Setting the maximum atomic spin moment of MnFeBi2O6 (P4/mmm) by varying the pressure

Which pressure gives MnFeBi2O6 (P4/mmm) a maximum atomic spin moment of 3.12 μB, allowing 0.02 μB? The answer comes from calculations with PBE, run in VASP 6.6.1. Runs can only be done at 0, 4, 8 and 16 GPa. Nothing in between is available.

At 16 GPa, the first calculation yields 2.94 μB. Run 1 was at an end of the available range. The value was too low. The search continues on the one remaining side. Setting 8 GPa gives 3.12 μB. This lies within the tolerance, and the search ends.